To find the biaxial strain in the (0001) plane at which the minimum direct gap of Si3N4 (P6_3/m) comes to 4.31 eV (within 0.01 eV), I did a series of PBEsol calculations with SIESTA. Only 0, +0.75, +1.5 and +2.25 % are available as settings for these runs.

The first run, at +2.25 %, gave 4.44 eV. After the first result came back too high at an end of the range, the search could only go one way. +0.75 % was next in line and returned 4.35 eV. A linear estimate from the last two runs gives about +0.08 %. Running at 0 %, the nearest setting available, gave 4.28 eV. Neither of the adjacent settings 0 % and +0.75 % gets within the tolerance, although 4.31 eV lies between what they give. The best of them is 0 %, with 4.28 eV. By linear interpolation the target would be reached at about +0.32 %, which is not one of the available settings.